Target: a mean nearest-neighbour distance of 2.5288 Å for LiBr (single layer), give or take 0.0030 Å. The setting to find is the biaxial strain in its plane. Calculations are done with PET-OMat-S in UPET 0.3.1. The available settings are 0, +0.8, +1.6 and +3.2 %. There are no runs at any other setting.

We start at +0.8 %. That gives 2.5438 Å. We know that stretching a crystal usually moves its atoms apart. With the current value too high, that points to 0 %, and the run there gives 2.5273 Å. That is close enough to 2.5288 Å, within the tolerance, so the search ends after two runs.